Search over biaxial strain in the (11-20) plane for a given band gap of CdSnO3 (R-3)

The question addressed here is at which biaxial strain in the (11-20) plane the band gap of CdSnO3 (R-3) comes to 0.927 eV, allowing a deviation of 0.010 eV. Calculations with PBE+D3, run in CP2K 2026.2, are used to answer it. Structural relaxation was done in a separate, earlier step with PBEsol, and the values here were computed on the resulting structures. Because runs are possible only at 0, +1.5, +3 and +4.5 %, any setting outside this list lies beyond what the data set can address.

Starting at +1.5 %, the value obtained is 1.010 eV.

The value is above the target. Since one run alone does not tell in which direction to go, a second one follows at 0 %, giving 1.094 eV.

A linear estimate from the last two runs places the target near +3.0 %, so the next run is made at the nearest available setting, +3 %. It yields 0.921 eV.

The result falls within the tolerance around the target 0.927 eV, which ended the search after three runs.